Setting the lattice parameter a of VGaPb2O6 (P4/mmm) by adjusting the pressure

Using PBE in Quantum ESPRESSO, I searched for the pressure at which VGaPb2O6 (P4/mmm) has a lattice parameter a of 3.908 Å, within 0.004 Å. As for the grid, it covers 0, 4, 8 and 12 GPa and nothing in between, since no other settings could be run.

Starting at 8 GPa, the result is 3.856 Å. The value so far is too low. Since pressure usually shortens the lattice parameters, the next setting to try is 0 GPa, which gave 3.908 Å. With that, the target is met within tolerance and no further runs are needed.